### Tuning the density of LaFe2BiO6 (R3) by biaxial strain in the (0001) plane

The question here is the biaxial strain in the (0001) plane at which the density of LaFe2BiO6 (R3) comes to 7.31 g/cm³, within 0.01 g/cm³. It is answered by calculations with PET-OMat-S in UPET. Calculations can be done at -1.6, -0.8, 0, +0.8 and +1.6 % and at no other setting.

The first run, at 0 %, gives 7.26 g/cm³. It is known that stretching a crystal usually lowers its density. With the current value too low, the search continues at -0.8 %, which yields 7.33 g/cm³. The neighbouring settings -0.8 % and 0 % give results on either side of 7.31 g/cm³, but neither lies within the tolerance. The closer of the two is -0.8 %, with 7.33 g/cm³. A straight line between the two results reaches 7.31 g/cm³ at about -0.57 %.